Finding the biaxial strain in the (0001) plane at which SiGe7Sn4 (P3m1) reaches a target volume per atom

At what biaxial strain in the (0001) plane is the volume per atom of SiGe7Sn4 (P3m1) 26.872 Å³, to within 0.060 Å³? We find out with PET-OMAD-S calculations in UPET 0.3.1. Runs are possible only at -1.6, -0.8, 0, +0.8 and +1.6 %.

Starting at 0 %, the calculation returns 26.245 Å³.

The value so far is too low. Since stretching a crystal usually gives it more volume, the next run uses +0.8 %. It gives 26.549 Å³.

The last two runs, joined by a straight line, point to about +1.65 %. The next run, at +1.6 %, the nearest available setting, gives 26.855 Å³.

This meets the target of 26.872 Å³ within the tolerance, and the search stops.